## Exercise: screening crystals of space group Cm that contain tin for a target effective hole mass

The task is to find, among 9 crystals of space group Cm that contain tin, a crystal with an effective hole mass of 0.27 mₑ, within 0.03 mₑ. The effective hole mass is computed for one candidate after another, using GFN1-xTB in tblite.

Before starting, we collect the band gap of each candidate. These results come from earlier calculations and appear in the table below.

| candidate | band gap (eV) |
|---|---|
| Si7SnC8 | 2.22 |
| Si4GeSnC6 | 1.73 |
| Ge5SnC6 | 2.59 |
| SiGe4SnC6 | 2.27 |
| Si9Sn | 0.39 |
| Si2Ge3SnC6 | 2.10 |
| Si11Sn | 0.38 |
| Si6GeSnC8 | 1.82 |
| Si7Ge8Sn | 0.31 |

Among crystals of space group Cm that contain tin, a larger band gap mostly goes with a larger effective hole mass. This is known from earlier results. It helps us choose the next candidate.

Step 1: calculate Si2Ge3SnC6. The result is 0.98 mₑ.

We are above the target. We therefore move to a smaller band gap. The candidate Si7Ge8Sn has 0.31 eV and gives 0.18 mₑ.

A straight line through the last two results puts the target at a band gap of about 0.51 eV. Of the remaining crystals, Si9Sn comes nearest, with 0.39 eV. It gives 0.26 mₑ.

The tolerance is met. We have found the crystal after three runs.